Among 9 crystals of space group Immm, we searched for one with a maximum zone-centre phonon frequency without LO shift of 239 cm⁻¹ to within 20 cm⁻¹. Each candidate was calculated in turn with WC as implemented in SIESTA 5.4.2. Earlier calculations provide the volume per atom for every candidate. These values are given in the following table.

<table>
<tr><th>candidate</th><th>volume per atom (Å³)</th></tr>
<tr><td>Sr2PdO3</td><td>14.872</td></tr>
<tr><td>Sn3TeSe2</td><td>28.712</td></tr>
<tr><td>MgHg2TeSe2</td><td>23.840</td></tr>
<tr><td>GaIn2N3</td><td>11.823</td></tr>
<tr><td>Ge2SnS3</td><td>21.197</td></tr>
<tr><td>KNa2Cl3</td><td>25.310</td></tr>
<tr><td>LuSc2N3</td><td>11.850</td></tr>
<tr><td>Hg2PbTeSe2</td><td>26.391</td></tr>
<tr><td>Na3BrCl2</td><td>23.791</td></tr>
</table>

For crystals of space group Immm, earlier results indicate that the maximum zone-centre phonon frequency without LO shift is mostly lower where the volume per atom is larger. The choice of candidates follows this trend.

The first candidate was LuSc2N3, with a maximum zone-centre phonon frequency without LO shift of 563 cm⁻¹. With the result above the target, we turned to Ge2SnS3, whose volume per atom of 21.197 Å³ is larger. It yielded 225 cm⁻¹. It is therefore the crystal that was looked for. The search required two runs.